**Screening crystals of space group Cm for a target formation energy**

The search covers 13 crystals of space group Cm and stops at one whose formation energy is -0.2790 eV/atom, within 0.0500 eV/atom. Calculations use r2SCAN in VASP, one candidate per run. Earlier calculations provide the volume per atom for the candidates as follows.

| candidate | volume per atom (Å³) |
|---|---|
| YScGa4N6 | 12.81 |
| Al4InSb2P3 | 24.83 |
| AlGa3InSb4As | 28.73 |
| TaNb5As3P3 | 16.71 |
| ZnCd4SeS4 | 24.81 |
| Al6SbAs3P2 | 23.02 |
| In8SbAs6P | 28.94 |
| Sc4HfSi2GeO14 | 12.52 |
| In4BrCl3 | 30.35 |
| Al2Ga3InAs5P | 23.26 |
| AlGa3InAsP4 | 21.74 |
| Mg2ZnCd5O8 | 14.55 |
| HfTa6NbC4 | 14.12 |

Among crystals of space group Cm, a larger volume per atom mostly goes with a higher formation energy, according to earlier results. This guides the choice of candidates.

The first run, for Al4InSb2P3, yields a formation energy of -0.4390 eV/atom. With the value too low, AlGa3InSb4As follows, with a larger volume per atom of 28.73 Å³. It yields -0.2689 eV/atom. That is within the tolerance, which ends the search with this crystal.